**Tuning the lattice parameter a of TeO3 (R-3c) by pressure**

At which pressure does TeO3 (R-3c) have a lattice parameter a of 4.90 Å, to within 0.02 Å? We address this with PET-MAD-S 1.6 calculations in UPET. Only the settings 0, 5, 10 and 15 GPa were available for the runs.

Run one is at 0 GPa, with a result of 4.93 Å. The result so far is too high. It is known that pressure usually shortens the lattice parameters. The next run therefore uses 5 GPa. It gives 4.84 Å. No setting meets the target of 4.90 Å. The neighbouring settings 0 GPa and 5 GPa give results on either side of it, but neither lies within the tolerance. The closer of the two is 0 GPa, with 4.93 Å. A straight line between the two results reaches the target at about 1.7 GPa.